### Finding a given volume per atom within crystals that contain fluorine

This search looks for a volume per atom of 18.84 Å³, within 0.50 Å³, among 17 crystals that contain fluorine, calculating one candidate at a time with r2SCAN in the unnamed code.

Each candidate's mean atomic mass is known in advance and listed below.

\begin{tabular}{lrr}
\hline
candidate & structure & mean atomic mass (u) \\
\hline
Li2NbF6 & P-31m & 25 \\
LiNbF3 & P6\_3/mmc & 31 \\
Cs2YAgF6 & Fm-3m & 58 \\
Y2ScInF12 & I-42m & 35 \\
Cd2HF3 & Pn-3m & 47 \\
Li2ClF & P4/mmm & 17 \\
Mg3ZnF8 & Immm & 24 \\
RbBF4 & Cmcm & 29 \\
SrGeF6 & Fm-3m & 34 \\
GeF3 & Fm-3m & 32 \\
Ag2F3 & R-3c & 55 \\
NaLi3F4 & Pm-3m & 15 \\
MnPbPF & P4/nmm & 78 \\
CaMgBiF & P4/nmm & 73 \\
BaCdBiF & P4/nmm & 119 \\
Cs3CoF6 & Fm-3m & 57 \\
TiZnF6 & R-3 & 28 \\
\hline
\end{tabular}

For crystals that contain fluorine, earlier results show mean atomic mass and volume per atom mostly rising together. A higher mean atomic mass therefore points to a larger volume per atom.

Candidate one is CaMgBiF, at 22.38 Å³. This is too high, so the next candidate has a lower mean atomic mass: Cs3CoF6, at 57 u. It gives 20.89 Å³. The last two results, joined by a straight line, place the target at a mean atomic mass of about 35 u. Y2ScInF12, at 35 u, is nearest and gives 18.86 Å³. With this result, the crystal sought is found after three runs.